Let's find which biaxial strain in the (111) plane brings the density of SrH2 (fluorite) to 2.989 g/cm³, within 0.010 g/cm³. The calculations use PBE in CP2K. Runs exist for -2.4, -1.2, 0, +1.2 and +2.4 %. Those are the only settings we can pick from.

The first run, at 0 %, gives 2.930 g/cm³.
The value so far is too low. We know that stretching a crystal usually lowers its density, so the next setting should lie on the side that corrects this. That points to −2.4 %, which gives 3.035 g/cm³.
A straight line through the last two results hits the target at roughly −1.3 %. The nearest setting to that is −1.2 %, which gives 2.982 g/cm³.
This is close enough to the target of 2.989 g/cm³, and we can stop.